Calculations with MS2 in GPAW 26.7.0 are used to identify which of 11 crystals that contain titanium has a formation energy of −2.9879 eV/atom, within 0.1000 eV/atom. The candidates are treated one at a time. Values of the mean nearest-neighbour distance, known from earlier calculations, are tabulated below for all candidates.

| candidate | structure | mean nearest-neighbour distance (Å) |
|---|---|---|
| TiCo2Ir | P4/mmm | 2.58 |
| TiMo | CsCl type | 2.73 |
| TiAg2WO6 | R3 | 1.97 |
| TiRhAs | half-Heusler | 2.53 |
| TiO2 | P4_2/nmc | 1.90 |
| TiRu | CsCl type | 2.65 |
| TiV | WC type | 2.77 |
| TiGaAu | half-Heusler | 2.61 |
| Na2TiWO6 | R3 | 1.96 |
| TiTaAl2 | Cmmm | 2.81 |
| PbTiO3 | cubic perovskite | 2.13 |

In earlier results for crystals that contain titanium, the mean nearest-neighbour distance and the formation energy mostly rise together: a larger mean nearest-neighbour distance goes with a higher formation energy. This is used to select candidates.

Starting with TiRu, the calculation gives a formation energy of −0.8113 eV/atom. With the value too high, Na2TiWO6 is chosen next for its smaller mean nearest-neighbour distance of 1.96 Å. Its result is −2.4287 eV/atom. Since the value is too high, a candidate with a smaller mean nearest-neighbour distance follows, namely TiO2 with 1.90 Å. The calculation gives −3.0173 eV/atom. The search is complete, since this crystal meets the target, −2.9879 eV/atom.